Which of the crystals that contain platinum has the wanted minimum direct gap

The task was to find a crystal with a minimum direct gap of 1.210 eV, within 0.040 eV, among 12 crystals that contain platinum. Calculations used r2SCAN+rVV10 in VASP 6.6.1, one crystal after another. Before these calculations, the structures were relaxed with r2SCAN+D3(BJ).

The table below lists the known mean atomic mass of each candidate.

| candidate | structure | mean atomic mass (u) |
|---|---|---|
| Pt2SnS6 | C2/m | 77.91 |
| PtSn2Se2S4 | C2/m | 79.85 |
| HfPt3Se5S3 | Pm | 104.56 |
| Pt3SnS8 | C2/m | 80.04 |
| HfPtS4 | P2/m | 83.64 |
| ZrPtSe4 | P2/m | 100.36 |
| PtH12C12N2Cl4 | P-1 | 16.81 |
| PtSn2S6 | C2/m | 69.43 |
| HfPtSe4 | P2/m | 114.91 |
| PtSeS | P-3m1 | 102.04 |
| TiPtS4 | P2/m | 61.86 |
| Pt3SnSe8 | C2/m | 111.31 |

For crystals that contain platinum, earlier data linked mean atomic mass and minimum direct gap. A higher mean atomic mass mostly came with a smaller minimum direct gap. That guided which candidate we tried.

A first calculation on PtSn2Se2S4 gave a minimum direct gap of 1.334 eV. That was too high. So a crystal with a higher mean atomic mass came next: HfPtS4, with 83.64 u. It gave 1.207 eV. That was within the tolerance, so this crystal was the one sought. No more crystals were tried.